Searching films that contain nitrogen for a wanted ionisation energy

Among 11 films that contain nitrogen, we want one whose ionisation energy is 5.53 eV, within 0.10 eV. The ionisation energy comes from PBE calculations in Quantum ESPRESSO 7.5, one crystal at a time. The crystal structures were relaxed beforehand with another method, PBEsol. For each candidate, the band gap is known from earlier work. Here are the values.

```
candidate       crystal structure                    film  band gap (eV)
AlGaInN3(010)                  Cm                  14.7 Å           1.27
Si3N4(0001)                P6_3/m                   5.8 Å           2.31
YSc2N3(110)                I4/mmm                   4.6 Å           0.37
TaNO(001)                  P2_1/c                   7.7 Å           1.91
InN(11-20)               wurtzite                   7.1 Å           0.54
BN(11-20)                wurtzite                   6.4 Å           3.63
ZnGeN2(100)                Pna2_1                   8.2 Å           1.20
InAlN2(11-20)                 R3m                   9.9 Å           0.93
Sc3AlInN5(110)               I4mm                   8.9 Å           0.86
AlIn2N3(010)                 Imm2                  20.3 Å           0.58
In2BN3(110)                     –  11 Å, B at the surface           0.15
```

Which candidate comes next? For films that contain nitrogen, earlier results help. A larger band gap there mostly means a higher ionisation energy.

1. The first candidate is Si3N4(0001). The calculation gives 6.19 eV.
2. The value is above the target. So the next crystal should have a smaller band gap. TaNO(001) has 1.91 eV, and it gives 6.90 eV.
3. For TaNO(001), the value went the wrong way. The rule of thumb does not hold here. The band gap is not the only factor. The search goes on. Being too high, this led us to a candidate with a smaller band gap, namely AlIn2N3(010) (0.58 eV), for which the calculation gives 5.09 eV.
4. A straight line through the last two results reaches the target at a band gap of about 0.90 eV. The nearest remaining candidate is InAlN2(11-20), with 0.93 eV. We get 5.19 eV.
5. The result is too low. Next comes a crystal with a larger band gap. We take ZnGeN2(100) (1.20 eV) and get 5.50 eV.

The search ends here, after five runs. This is the crystal we looked for.